Here the task is to find, among 12 crystals that contain cadmium, a crystal with a transverse speed of sound of 2.084 km/s, within 0.050 km/s. The transverse speed of sound is calculated in MACE with MACE-MPA-0, candidate by candidate.

From earlier calculations, the volumes per atom of the candidates are as follows.

\begin{tabular}{lrr}
\hline
candidate & structure & volume per atom (Å³) \\
\hline
CdPb3Se4 & C2/m & 28.429 \\
ZnCdO2 & P3m1 & 14.584 \\
Cd4Te2SeS & Pmm2 & 32.160 \\
Cd2SnO4 & Pbam & 13.202 \\
Na2CdSnO4 & P-6m2 & 15.443 \\
Cd2Co3Ni3C2 & P4mm & 11.380 \\
TlCdSbS & R3m & 32.474 \\
CdSiH2O4 & Pm & 8.617 \\
CdHgTeS & R3m & 31.884 \\
AlCd2AgTe4 & P1 & 34.501 \\
Mg2Zn2CdCuO6 & Cm & 12.937 \\
ZnCd2Se3 & P3m1 & 27.971 \\
\hline
\end{tabular}

Since earlier results for crystals that contain cadmium mostly pair a larger volume per atom with a lower transverse speed of sound, the candidates are chosen accordingly.

The first candidate is Mg2Zn2CdCuO6, whose transverse speed of sound comes out as 2.573 km/s. The result is too high. The next candidate therefore has a larger volume per atom: ZnCdO2, at 14.584 Å³, which gives 2.105 km/s. The value matches 2.084 km/s within the tolerance, so this is the crystal sought.